Among 11 crystals of four elements, we searched for one with an effective electron mass of 0.58 mₑ, within 0.03 mₑ, calculating the effective electron mass with PBE in VASP for one candidate at a time. Earlier calculations had provided the band gap for every candidate, as summarised in the following table.

```
candidate    structure  band gap (eV)
Zr2HfGeO8         Imm2            2.1
BiSb3Te4Se2         Pm            0.4
LiCdPO4            I-4            3.1
Mg2Cd3TeSe4         Cm            1.0
AlGaIn4P6           Cm            0.8
ZnPb3Te3Se         R3m            0.6
BaCaZr2O6        I-42m            3.7
TaNbAs2O10      Pmc2_1            2.7
Sc2AlIn3N6          P1            1.7
Mg2Zn5CdS8         R3m            1.7
YGa2BiO6            R3            2.8
```

The selection relied on a trend observed earlier for crystals of four elements: where the band gap was larger, the effective electron mass was mostly larger as well.

For Mg2Zn5CdS8, calculated first, the effective electron mass came out as 0.18 mₑ. As the result was too low, LiCdPO4 followed, with a larger band gap of 3.1 eV. It gave 0.57 mₑ. The search among crystals ended here, as this candidate matched the target within the tolerance.